## Biaxial strain in the (110) plane as a control on the minimum direct gap of KLaSn2O6 (P4/mmm)

Calculations with HSE06@PBE in GPAW are used to determine the biaxial strain in the (110) plane at which KLaSn2O6 (P4/mmm) has a minimum direct gap of 3.86 eV, to within 0.02 eV. Before these calculations, the crystal structures had been relaxed with LDA. Calculations are available only at the following settings: 0, +0.5, +1 and +1.5 %.

At 0 %, the initial run returns 4.10 eV. A value that is too high at the very end of the range leaves only one direction open. The search accordingly moves to +0.5 %, where the result is 3.99 eV. Fitting a straight line to the last two results gives an estimate of about +1.09 %. The nearest available choice is +1 %, where the calculation returns 3.87 eV. This meets the target of 3.86 eV within the tolerance, which concludes the search after three runs.